The search looks among 9 crystals with the fluorite structure for one with a maximum zone-centre phonon frequency without LO shift of 318 cm⁻¹, to within 6 cm⁻¹. Candidates are calculated one after the other with AM05 in VASP.

For each candidate, the mean nearest-neighbour distance is already known from earlier calculations:

| candidate | mean nearest-neighbour distance (Å) |
|---|---|
| SrF2 | 2.51 |
| NiSi2 | 2.33 |
| CaF2 | 2.36 |
| TiSi2 | 2.54 |
| RuSi2 | 2.44 |
| CoSi2 | 2.30 |
| CaCl2 | 2.89 |
| LuBr2 | 2.95 |
| LuH2 | 2.15 |

Among crystals with the fluorite structure, a larger mean nearest-neighbour distance has mostly gone with a lower maximum zone-centre phonon frequency without LO shift in earlier results, and the search uses this as a guide. The search starts with LuH2, whose maximum zone-centre phonon frequency without LO shift comes out as 1201 cm⁻¹. The result is above the target. The next candidate, CaCl2, has a larger mean nearest-neighbour distance of 2.89 Å and gives 188 cm⁻¹. Too low, so TiSi2 is tried next, with a smaller mean nearest-neighbour distance of 2.54 Å. Its result is 315 cm⁻¹. The search ends with TiSi2, whose value of 315 cm⁻¹ is close enough to 318 cm⁻¹, after three runs.